Question: at which biaxial strain in the (001) plane does the minimum direct gap of Al3Ga3As5N (Pmm2) reach 0.443 eV, within 0.008 eV? Answered with PBE calculations in VASP 6.6.1. Only the settings -1.6, -0.8, 0, +0.8 and +1.6 % are open for runs.

Initial setting 0 % gives 0.545 eV. Too high. One run does not show which way to go, so a second run is made at -0.8 %: 0.500 eV. Drawing a straight line through the last two results gives about -1.81 %. -1.6 % is the nearest setting and yields 0.447 eV. That lies close enough to the target of 0.443 eV, and the search stops here after three runs.